## Finding a target minimum direct gap among crystals that contain selenium

We look for a minimum direct gap of 0.93 eV, within 0.04 eV, among 14 crystals that contain selenium. Each candidate is calculated in turn with rev-vdW-DF2 in VASP. From previous calculations, the formation energies of the candidates are:

```
candidate    structure  formation energy (eV/atom)
PtSnSe2S2         P3m1                     −0.3972
Pt2Sn2SeS7        P3m1                     −0.4570
W4TeSe6S            Cm                     −0.5281
Zn5Sn3TeSe7         Pm                     −0.4010
WSeS                Cm                     −0.7596
NiPSe3             R-3                     −0.1208
WMo3Te6Se2          Cm                     −0.3027
In6TeSe2S3          Cm                     −0.4955
Sc2TeSe2           R3m                     −1.5210
Ge4Te2SeS       P2_1/m                     −0.1819
BiSbTeSe2         P2/m                     −0.2515
W2Se3S          Pmn2_1                     −0.6515
PdPtSe2S2           Pc                     −0.3031
Mo4Te2Se3S3       P3m1                     −0.6625
```

For crystals that contain selenium, earlier results suggest that formation energy and minimum direct gap move in opposite directions: a higher formation energy usually means a smaller minimum direct gap. This is how the candidates are chosen.

For W4TeSe6S, the first candidate, the result is 1.21 eV. The result is too high. We move to a crystal with a higher formation energy, WMo3Te6Se2 (−0.3027 eV/atom), which gives 0.94 eV. The result is within the tolerance. This is the crystal we were searching for.